We wanted to find the biaxial strain in the (001) plane at which the density of Si3Ge3N8 (Pm) came to 4.394 g/cm³, within 0.008 g/cm³, and answered this with PBEsol calculations in CP2K. Calculations were limited to the settings -3, -2, -1 and 0 %.

The first run, at 0 %, gave 4.226 g/cm³.
Given a value that was too low, and given that stretching a crystal usually lowers its density, the search moved to −2 %. The calculation returned 4.334 g/cm³.
Drawing a straight line through the last two results, we estimated the target at about −3.1 %. We ran at −3 %, the nearest available setting, and obtained 4.393 g/cm³.
This fell within the tolerance, so the search was complete after three runs.